At which biaxial strain in the (001) plane does the volume per atom of Al5Ag3 (P4/mmm) reach 16.848 Å³, within 0.030 Å³? This is determined by calculations with PBEsol in GPAW 26.7.0. No settings other than 0, +1, +2 and +3 % were considered in the calculations.

A first run is made at +1 %. It gives 16.645 Å³.

The next run used +3 %, which gave 17.016 Å³. This setting was chosen on the side indicated by physics, since stretching a crystal usually gives it more volume and the preceding value was too low.

A linear estimate through the last two results gives about +2.1 %. The closest available setting, +2 %, is used next and yields 16.834 Å³.

The deviation from the target is within the tolerance. The search was therefore closed.